Using PBEsol in VASP, we search for the share of P replaced by As at which the formation energy of Ga2InP3 (Cm) equals −0.2668 eV/atom to within 0.0030 eV/atom. The calculations, however, can be carried out only at 0, 16.7, 50, 83.3 and 100 %, so any answer has to come from among these settings.

We begin at 50 %, where the calculation yields −0.2824 eV/atom. The value is below the target, but from one run alone we cannot tell in which direction to go. A second run at 83.3 % gives −0.2657 eV/atom. That falls within the tolerance, so no further runs are needed, and the search is complete after two runs. To reach exactly −0.2668 eV/atom, interpolation between the runs indicates a setting of about 81.1 %.